# Search over strain along [001] under uniaxial stress for a wanted minimum direct gap of Si4Ge5Sn (I-4)

For Si4Ge5Sn (I-4), the strain along [001] under uniaxial stress was sought at which the minimum direct gap equals 1.752 eV, within 0.009 eV. The answer was obtained from HSE06@PBE calculations in GPAW 26.7.0. The calculations were done on structures that had previously been relaxed with r2SCAN. Calculations are restricted to the settings -1, -0.5, 0, +0.5 and +1 %, and no others can be run.

The first run, at +0.5 %, gave 1.716 eV. Too low a value was obtained, and one run does not show which way to go. A second run at -0.5 % gave 1.841 eV. The last two runs, joined by a straight line, reach the target at about +0.21 %. The run at 0 %, the nearest available setting, gave 1.758 eV. This agrees with the target of 1.752 eV within the tolerance. In total, three runs were made.